**Finding a suitable maximum gap near the Fermi level among point defects in crystals that contain zinc**

One by one, 10 point defects in crystals that contain zinc are calculated with r2SCAN in GPAW, with the goal of finding a maximum gap near the Fermi level of 1.15 eV within 0.04 eV. Earlier calculations give the change in volume per atom of each candidate, as listed in the following table.

```
candidate   crystal structure                      defect  change in volume (%)
ZnGeAs2                 I-42d                      25% Cu                -1.399
Zn3Al2S6                   R3                     16.7% P                 0.606
Zn2Sn3O8               P6_3mc  Sb-doped, cell of 26 atoms                 5.174
ZnCdO2                   P3m1                    11.1% Mg                 0.123
MgZnGeO4                 Imma  Cu-doped, cell of 28 atoms                -0.063
ZnO                  wurtzite                       25% N                -0.670
Zn2TeSe                  P3m1                    5.56% Al                 1.214
HgZnTe2                P6_3mc                       25% P                -9.730
Li4Zn4As3P              P-43m  Cu-doped, cell of 24 atoms                -1.261
MgZnCd2Se4               Amm2  Na-doped, cell of 32 atoms                 1.117
```

Among point defects in crystals that contain zinc, a larger change in volume per atom has mostly gone together with a larger maximum gap near the Fermi level in earlier results, and the search makes use of this. The first candidate is ZnGeAs2 with 25% Cu, and its maximum gap near the Fermi level comes out as 0.51 eV. That falls short of the target, which points to a larger change in volume per atom. The next candidate is Zn2TeSe with 5.56% Al (1.214 %), and it yields 1.14 eV. This crystal is therefore the one being looked for, and the search stops.